Target: a refractive index of 1.60 ± 0.05, sought among 12 crystals with the wurtzite structure. Each candidate is a separate PBE calculation in VASP. For each candidate, the band gap is already known from earlier calculations and is given here.

| candidate | band gap (eV) |
|---|---|
| BAs | 1.1 |
| BeO | 7.4 |
| LiBr | 4.9 |
| LiCl | 5.9 |
| BeSe | 3.3 |
| GaN | 1.7 |
| LiI | 4.4 |
| BP | 1.1 |
| MgS | 3.4 |
| MgO | 3.4 |
| BeS | 3.7 |
| GeC | 2.4 |

Among crystals with the wurtzite structure, a larger band gap has mostly gone with a lower refractive index in earlier results. The search used this as a guide.

The first candidate is GaN, with a refractive index of 2.45. To bring the value down, a candidate with a larger band gap is needed. LiI, whose band gap is 4.4 eV, gives 1.78. On a linear estimate the target corresponds to a band gap of about 5.1 eV. Among those left, LiBr lies closest with 4.9 eV. Its result is 1.66. Too high. Moving to a larger band gap, the search takes LiCl, at 5.9 eV, which returns 1.57. As this is close enough to the target of 1.60, no further crystals were examined.